Which of 12 crystals that contain platinum has a Debye temperature within 6.0 K of 368.3 K? Candidates are calculated one by one with SevenNet-l3i5 in SevenNet 0.13.0. Earlier calculations provide the volume per atom of all candidates. They are collected in the table below.

| candidate | volume per atom (Å³) |
|---|---|
| GaPt3 (Cu3Au type) | 15.4 |
| NiPt4WMoSi5 (Pm) | 14.8 |
| MnFeNi3Pt3 (P4mm) | 13.2 |
| Ni2Pt3Ir5 (Cm) | 14.3 |
| Al2Cu2Pt (R3m) | 14.1 |
| HfVNiPt5Si8 (Pm) | 15.1 |
| La9Pd5Pt (P1) | 28.3 |
| MnPtSb (half-Heusler) | 20.2 |
| Pd2PtRuSi4 (Pm) | 14.8 |
| CoNi2Pt (P2/m) | 12.2 |
| FeCoPt6 (P4mm) | 14.6 |
| Fe3Pt2 (P4/mmm) | 13.5 |

The candidates are crystals that contain platinum. For such crystals that contain platinum, earlier results link a larger volume per atom with a lower Debye temperature in most cases. The choice relies on this link.

Starting with MnPtSb, the result is 178.7 K.

Since the value is below the target, a crystal with a smaller volume per atom is chosen next. This is CoNi2Pt (12.2 Å³), which gives 368.7 K.

This crystal is the one that was looked for, and the search ends here.